Search over strain along [010] under uniaxial stress for a chosen uniaxial stress of Ga3InN4 (Pm)

The uniaxial stress of Ga3InN4 (Pm) depends on the strain along [010] under uniaxial stress, and SCAN runs in VASP are used to find where it reaches 2.4 GPa, within 0.5 GPa. The set of permitted settings is limited to -2, -1, +1 and +2 %.

Starting at −2 %, the run returns −5.3 GPa. It is known that more stretching needs more tensile stress. As the value so far is too low, −1 % is the appropriate next setting. It yields −2.6 GPa. From the last two runs, a linear estimate places the target at about +0.9 %. At +1 %, the nearest setting available, the result is 2.4 GPa. This is within the tolerance of the target, and the search ends after three runs.

All runs from the steps above are collected in the following table in chronological order.

```
strain (%)  uniaxial stress (GPa)
−2                           −5.3
−1                           −2.6
1                             2.4
```